For TaNbSe2S2 (P3m1), the biaxial strain in the (0001) plane was sought at which the volume per atom equalled 19.5 Å³ to within 0.1 Å³. The runs used PBE+D3(BJ) in GPAW. The set of settings at which runs could be made was restricted to -3, -1.5, 0, +1.5 and +3 %.

The search began at -3 %, which gave 19.0 Å³. At this point the result was too low. It is known that stretching a crystal usually gives it more volume. The search therefore moved to -1.5 %, which gave 19.5 Å³. This value was accepted as within the tolerance, which ended the search.